The aim is to find, among 15 crystals that contain aluminium, one with a minimum direct gap of 0.782 eV, within 0.100 eV. Candidates are calculated one after the other with LDA in CP2K. Structural relaxation was done in advance, with r2SCAN. Known beforehand for all candidates is the mean atomic mass, given here:

```
candidate             mean atomic mass (u)
Al3Ga2In3N8 (Pm)                      42.3
ScAl2GaO6 (P-3m1)                     26.5
Sc2AlBiO6 (P-6m2)                     42.2
YScAl2N4 (P4/mmm)                     30.5
Al6Sb3As2P (Cm)                       59.0
Mg3Al2N4 (C2/c)                       20.3
ScZn4AlO7 (P6_3/mmc)                  34.3
Al2Ga2InAs5 (Imm2)                    68.3
ScAlN2 (P4/mmm)                       25.0
YSc2AlN4 (Cm)                         32.7
Al5InN6 (P3m1)                        27.8
AlB5N6 (R3)                           13.8
Al2GaInSb4 (Cm)                       90.7
AlIn2Cu3O6 (C2/m)                     45.3
Al3GaInP5 (R3m)                       42.0
```

For crystals that contain aluminium, earlier results link a higher mean atomic mass to a smaller minimum direct gap in most cases. Candidates are chosen with this in mind. Run 1: Mg3Al2N4, with a minimum direct gap of 2.894 eV. Too high. A crystal with a higher mean atomic mass is chosen, AlIn2Cu3O6 (45.3 u), and gives 0.734 eV. With this result inside the tolerance, the crystal is identified and the search is complete after two runs.